At which pressure does the effective hole mass of NaBr (rock salt) reach 0.82 mₑ, within 0.01 mₑ? Calculations with PBE in Elk 10.4.9 should answer this. The crystal structures were relaxed beforehand with PBEsol. Calculations can be done at 0, 2, 4 and 6 GPa and at no other setting.

We start at 0 GPa and get 0.98 mₑ.

Too high on the first run, at the edge of the range. Only one direction is left to search. With 2 GPa, the result is 0.91 mₑ.

Drawing a straight line through the last two results gives roughly 4.6 GPa. The nearest setting we can use is 4 GPa, and it gives 0.86 mₑ.

A linear estimate from the last two points puts the target near 5.6 GPa. We run the closest available setting, 6 GPa, and get 0.82 mₑ.

This meets the target, and we stop.